This entry searches 12 crystals of space group P-4m2 for a band gap of 1.72 eV. A deviation of 0.06 eV is accepted. Each candidate is calculated in turn with r2SCAN+D3(BJ) in GPAW 26.7.0. These calculations start from structures relaxed with PBEsol. The table gives the known mean atomic mass for every candidate.

| candidate | mean atomic mass (u) |
|---|---|
| Cd3HgS4 | 83.3 |
| Al3GaAs2P2 | 45.3 |
| RbCaInP2 | 60.5 |
| GaInP2 | 61.6 |
| Cu2IBr | 83.5 |
| AlInP2 | 50.9 |
| Al3InP4 | 40.0 |
| ZnPbTe2 | 131.9 |
| Ge3C | 57.5 |
| ZnCd3S4 | 66.4 |
| MgZnO2 | 30.4 |
| ZnCdTe2 | 108.2 |

This search draws on earlier results for crystals of space group P-4m2. In those, the band gap was mostly smaller when the mean atomic mass was higher. The next candidate is chosen accordingly. The search starts with MgZnO2. The result is 2.52 eV. This is above the target. The next candidate should have a higher mean atomic mass. The choice is ZnCd3S4 (66.4 u), which gives 1.73 eV. The target of 1.72 eV is met by ZnCd3S4, with 1.73 eV. The search used two runs.